We seek the biaxial strain in the (001) plane for which the density of NiMo (P4/mmm) equals 9.651 g/cm³ within 0.010 g/cm³. The calculations are done with MACE-MPA-0 using MACE. Calculations could be carried out at -0.8, 0, +0.8 and +1.6 % and at no other settings.

A first calculation at -0.8 % returns 9.804 g/cm³.

The value obtained so far is too high. Since stretching a crystal usually lowers its density, the search moves to 0 %. This run gives 9.727 g/cm³.

The last two runs suggest, on a straight line, a setting of about +0.79 %. The closest available choice is +0.8 %, which gives 9.653 g/cm³.

The result is within the tolerance. No further runs are needed.